To find which of 10 films with (11-20) faces has an ionisation energy of 4.97 eV within 0.09 eV, candidates are calculated singly with PBE in VASP. The following values of band gap come from earlier calculations on the candidates.

| candidate | crystal structure | film | band gap (eV) |
|---|---|---|---|
| Ga2S3(11-20) | R-3c | 9.3 Å | 0.70 |
| Hg2TeSe(11-20) | R3m | 6.9 Å | 0.66 |
| CuAuI2(11-20) | P3m1 | 8.9 Å | 1.89 |
| Al2O3(11-20) | R-3 | 7.3 Å | 3.53 |
| GePb3C2(11-20) | P3m1 | 4.0 Å | 0.50 |
| AlInO3(11-20) | R3c | 7.8 Å | 1.69 |
| Ga2In3As3P2(11-20) | R3m | 6.3 Å | 0.59 |
| MgZn2HgO4(11-20) | P3m1 | 8.4 Å | 0.77 |
| NaInF4(11-20) | R-3m | 5.8 Å | 4.45 |
| Zn2BeHg2Te5(11-20) | R3m | 8.8 Å | 1.14 |

Earlier results for films with (11-20) faces show that those with a larger band gap mostly have a higher ionisation energy. This trend guided the choice of candidates. For NaInF4(11-20), the first candidate, the ionisation energy comes out as 8.94 eV. Too high, so the search moves to a smaller band gap. GePb3C2(11-20), with 0.50 eV, gives 4.63 eV. A straight line through the last two results puts the target at a band gap of about 0.81 eV. MgZn2HgO4(11-20) comes nearest among those left, at 0.77 eV, and gives 5.66 eV. By a straight line through the two latest results, the target lies near a band gap of 0.59 eV. The nearest remaining candidate is Ga2In3As3P2(11-20), with 0.59 eV, which gives 5.10 eV. The results so far and the rule guiding the search place the wanted crystal at a band gap between 0.50 eV and 0.59 eV. No untried candidate falls in this range. The closest result was that of Ga2In3As3P2(11-20), at 5.10 eV.